For GaAlSb2 (Cm), the strain along [001] under uniaxial stress is changed until the mean nearest-neighbour distance comes to 2.6441 Å, within 0.0006 Å. Method: PET-OMAD-S. Program: UPET. Runs are available only at -1.6, -0.8, 0, +0.8 and +1.6 %.

Starting at 0 % gives 2.6486 Å.

The value is too high, and stretching a crystal usually moves its atoms apart. So −0.8 % comes next. It gives 2.6445 Å.

This is within the tolerance. The search ends.